The volume per atom of Ba2ZrTiO6 (Fm-3m) depends on the strain along [111] under uniaxial stress. We look for the strain along [111] under uniaxial stress that gives 13.887 Å³, within 0.005 Å³. For this we run PBE calculations in VASP. Settings in between cannot be run. The allowed settings are -1.5, -1, -0.5 and 0 %.

We begin with 0 %. This gives 13.995 Å³. So far the result is too high. Since stretching a crystal usually gives it more volume, we move to −0.5 %. The result is 13.959 Å³. Draw a straight line through the last two results. It meets the target near −1.50 %. The closest setting we can use is −1.5 %, which gives 13.887 Å³. The tolerance is met. The search took three runs in total.

Here are all of these runs in one table. The first row is the earliest run.

<table>
<tr><th>strain (%)</th><th>volume per atom (Å³)</th></tr>
<tr><td>0</td><td>13.995</td></tr>
<tr><td>−0.5</td><td>13.959</td></tr>
<tr><td>−1.5</td><td>13.887</td></tr>
</table>